Selecting one of the crystals of space group Immm that contain oxygen by its shear modulus

The aim of this search is a shear modulus of 131.07 GPa within 3.00 GPa among 9 crystals of space group Immm that contain oxygen. The shear modulus of each candidate was calculated individually with rigid-ion Morse in LAMMPS. The table below gives the mean nearest-neighbour distance of every candidate, taken from earlier calculations.

```json
[
  {"candidate": "Ca2ZnO3", "mean nearest-neighbour distance (Å)": 2.234},
  {"candidate": "SiGeSn6O16", "mean nearest-neighbour distance (Å)": 1.944},
  {"candidate": "Mg2NiO3", "mean nearest-neighbour distance (Å)": 2.105},
  {"candidate": "BaSr4O5", "mean nearest-neighbour distance (Å)": 2.571},
  {"candidate": "Zr3GeO8", "mean nearest-neighbour distance (Å)": 1.989},
  {"candidate": "TiSi2GeO8", "mean nearest-neighbour distance (Å)": 1.838},
  {"candidate": "ZrTiGe2O8", "mean nearest-neighbour distance (Å)": 1.913},
  {"candidate": "SiSn3O8", "mean nearest-neighbour distance (Å)": 1.925},
  {"candidate": "Mg4CoO5", "mean nearest-neighbour distance (Å)": 2.120}
]
```

In earlier results for crystals of space group Immm that contain oxygen, the ones whose mean nearest-neighbour distance is larger mostly have a shear modulus that is lower. This trend, which I apply only within crystals of space group Immm that contain oxygen, guided the choice. The first candidate is BaSr4O5, whose shear modulus comes out as 38.19 GPa. Since the result falls short of the target, the next candidate has a smaller mean nearest-neighbour distance. I took SiSn3O8 (1.925 Å) and obtained 114.55 GPa. The value is below the target. Moving to a smaller mean nearest-neighbour distance, I calculated TiSi2GeO8, whose mean nearest-neighbour distance is 1.838 Å, and found 132.38 GPa. That is within the tolerance of the target, and I stopped the search at this crystal.